# Setting the volume per atom of La2AlRuO6 (P4/mmm) by adjusting the pressure

Using LDA in Quantum ESPRESSO, we look for the pressure that brings the volume per atom of La2AlRuO6 (P4/mmm) to 10.610 Å³, within 0.030 Å³. We can run calculations at 0, 4, 8, 12 and 16 GPa and at no other settings.

Starting at 0 GPa, the result is 11.136 Å³. The current value is too high. It is known that pressure lowers the volume per atom, so 8 GPa is the sensible next step. The run at 8 GPa gives 10.777 Å³. From a straight line through the last two runs, the target should lie near 11.7 GPa. A run at 12 GPa, the nearest setting on offer, gives 10.619 Å³. The result lies within the tolerance, which ends the search after three runs.